The question was at which pressure the Fermi velocity of Na (bcc) reaches 11.630 ×10⁵ m/s, within 0.060 ×10⁵ m/s. We answered it with PBE calculations in FLEUR MaX-R8.1. All calculations started from structures that had been relaxed with PBEsol. The possible settings were 0, 2, 4, 6 and 8 GPa, and runs were restricted to these.

The first run, at 8 GPa, gave 11.763 ×10⁵ m/s.
After the first run at the end of the range gave too high a value, the only settings left were on one side of it. We ran 4 GPa next. The result was 11.392 ×10⁵ m/s.
A linear estimate from the last two runs gave about 6.6 GPa. At 6 GPa, the nearest available setting, the result was 11.599 ×10⁵ m/s.
That result met the target of 11.630 ×10⁵ m/s, and no further runs were made.